This section seeks, among 11 crystals of space group R-3m that contain selenium, one whose mean nearest-neighbour distance is 3.051 Å within 0.008 Å. Each candidate is calculated in turn with SevenNet-l3i5+D3(BJ) in SevenNet 0.13.0.

Each candidate's mean atomic mass is known in advance, as the following table shows.

| candidate | mean atomic mass (u) |
|---|---|
| Bi2TeSe2 | 140.7 |
| BiSbTeSe2 | 123.3 |
| Sb2Te2Se | 115.5 |
| NaSbSe2 | 75.7 |
| Cs2CdSe2O6 | 57.5 |
| Bi8Se9 | 140.2 |
| Bi2Te2Se | 150.4 |
| NaAsSe2 | 64.0 |
| Sb2Se3 | 96.1 |
| MnBi2Te2Se2 | 126.6 |
| NaBiSe2 | 97.5 |

Among crystals of space group R-3m that contain selenium, a higher mean atomic mass has mostly gone with a larger mean nearest-neighbour distance in earlier results, and the choice of candidates follows this.

Starting with Sb2Te2Se, the calculation gives 2.982 Å. Since the value is too low, a crystal with a higher mean atomic mass is chosen next. This is MnBi2Te2Se2, with 126.6 u, and it gives 2.902 Å. Moving away from the target, the result for MnBi2Te2Se2 runs against the rule of thumb, and mean atomic mass evidently is not all that counts. The search goes on. With the value too low, Bi2TeSe2 follows, having a higher mean atomic mass of 140.7 u. It gives 2.950 Å. To bring the value up, the next candidate is Bi2Te2Se, whose mean atomic mass is higher at 150.4 u. The result is 3.056 Å. Here the tolerance is met, and this crystal is the one that was looked for.